Searching films with (11-20) faces for a given electron affinity

Among 12 films with (11-20) faces, which one has an electron affinity of 2.49 eV, within 0.06 eV? I find out with LDA calculations in VASP, one crystal at a time. For the structures themselves I relied on a prior relaxation with r2SCAN.

Before starting, I list the band gap of the candidates, which earlier calculations have already provided.

| candidate | crystal structure | film | band gap (eV) |
|---|---|---|---|
| AlGa3InP5(11-20) | R3m | 7.8 Å | 1.24 |
| Mg4Se3S(11-20) | P-6m2 | 8.9 Å | 2.12 |
| MgSiN2(11-20) | R-3m | 8.5 Å | 2.45 |
| GaInAs2(11-20) | R3m | 8.3 Å | 0.93 |
| SiGe3(11-20) | R3m | 4.0 Å, H-capped | 1.95 |
| AlGa2Sb2As(11-20) | P3m1 | 8.5 Å | 0.74 |
| Al2SbP(11-20) | P3m1 | 18.4 Å | 0.66 |
| Ga2PN(11-20) | R3m | 7.0 Å | 0.95 |
| CdPb4Te4S(11-20) | R3m | 8.8 Å | 0.94 |
| Al4GaAsP4(11-20) | R3m | 3.9 Å | 2.08 |
| Na2PdC2(11-20) | P-3m1 | 8.9 Å | 0.64 |
| CaRu2O6(11-20) | P-31m | 10.4 Å | 0.23 |

I choose the candidates using a trend from earlier results: among films with (11-20) faces, the electron affinity is mostly smaller where the band gap is larger. For GaInAs2(11-20), the first candidate, I get an electron affinity of 4.24 eV. This is too high, so I take a crystal with a larger band gap next: MgSiN2(11-20), whose band gap is 2.45 eV. It gives 2.51 eV. This is the crystal I was after, which ends the search.